Runs at different values of the biaxial strain in the (001) plane were performed with PBE in Quantum ESPRESSO 7.5 in order to bring the volume per atom of HfC (rock salt) to 12.200 Å³, within 0.030 Å³. The settings accessible to the calculations are restricted to -3, -2, -1 and 0 %.

At −3 %, a value of 11.994 Å³ is obtained. The last value was found to be too low. This points to the side of −2 %, because stretching a crystal usually gives it more volume, and a value of 12.189 Å³ was obtained with that setting. Since the deviation from 12.200 Å³ is within the tolerance, this setting was accepted and the search was terminated after two runs.